The task is to find which of 15 crystals that contain indium has a band gap of 1.324 eV, within 0.060 eV. The band gap is calculated for one candidate at a time with r2SCAN+D3(BJ) in GPAW.

The candidates and their formation energy, as obtained in earlier calculations, are as follows.

| candidate | formation energy (eV/atom) |
|---|---|
| Al4Ga2In2Te3Se5 (Pm) | -0.608 |
| InB5P2N4 (Amm2) | 0.088 |
| GaInS2 (P3m1) | -0.769 |
| GaInS2 (P-6m2) | -0.775 |
| InB4As2N3 (Cm) | -0.182 |
| GaIn3S4 (Pm) | -0.768 |
| InTe (P-6m2) | -0.452 |
| Al3InAs2P2 (P3m1) | -0.556 |
| In2SeS (Pnma) | -0.715 |
| In2AsP (P3m1) | -0.362 |
| Ga5InSe6 (Cm) | -0.676 |
| Ga3In3Se4S2 (Cm) | -0.690 |
| GaIn7Te4Se4 (Pm) | -0.530 |
| InBPN (P-6m2) | 0.293 |
| Ga4In2Se9 (C2/m) | -0.574 |

For crystals that contain indium, previous results indicate that the band gap is mostly smaller when the formation energy is higher. This is used to order the candidates.

1. First, In2SeS was calculated, giving 1.075 eV.
2. The result falls short of the target. The next candidate is therefore GaInS2 (P-6m2), whose formation energy is lower at -0.775 eV/atom. Its result was 1.526 eV.
3. The value lies above the target. The next calculation was for GaIn3S4, which has a higher formation energy (-0.768 eV/atom), and the result was 1.305 eV.

This identifies the crystal in question, and no further candidates were examined.